### Finding the biaxial strain in the (0001) plane for a set minimum direct gap in LaYO3 (P-3m1)

The task is to find the biaxial strain in the (0001) plane that brings the minimum direct gap of LaYO3 (P-3m1) to 3.918 eV, within 0.010 eV. Each run uses PBEsol in SIESTA 5.4.2. Only the settings -3, -1.5, 0, +1.5 and +3 % are available for this search.

The search begins at 0 %, which yields 3.859 eV. Too low so far. Since one run cannot show the direction, the search tries +1.5 % next, which gives 3.808 eV. The last two runs, joined by a straight line, point to about −1.7 %. The search takes −1.5 %, the nearest available, and obtains 3.922 eV. This result is close enough to 3.918 eV, and the search ends after three runs.